A search through crystals that contain oxygen for a specific elastic constant C11

Out of 11 crystals that contain oxygen, the goal is one with an elastic constant C11 of 322.0 GPa, within 10.0 GPa. Candidates are calculated one after another with MACE-MPA-0 in MACE. For each candidate, the volume per atom is known from earlier work. The table lists them.

| candidate | structure | volume per atom (Å³) |
|---|---|---|
| LaScMn2O6 | P-3m1 | 13.1 |
| NbGeO4 | R-3m | 10.6 |
| CdCoO2 | R3m | 14.4 |
| TaVO4 | P-42_1m | 11.5 |
| LaIn2BO6 | R32 | 13.1 |
| LiGaIr4O8 | F-43m | 11.3 |
| Pt3PO4F3 | R3 | 17.3 |
| Mg2HfSiO6 | R3 | 10.3 |
| TaPb2BiO6 | R-3 | 15.6 |
| Ag3AsO3 | R3c | 14.7 |
| Sr2TaAlO6 | P4/mmm | 12.4 |

What helps in picking candidates is that, for crystals that contain oxygen, earlier results mostly pair a larger volume per atom with a lower elastic constant C11. The calculation for Pt3PO4F3, the first candidate, gives 34.1 GPa. We are below the target, so I chose LiGaIr4O8, which has a smaller volume per atom (11.3 Å³). The calculation gives 126.1 GPa. The result is below the target, so I moved to a crystal with a smaller volume per atom, namely Mg2HfSiO6 (10.3 Å³). That gives 319.2 GPa. Mg2HfSiO6 meets the target with 319.2 GPa, after three runs.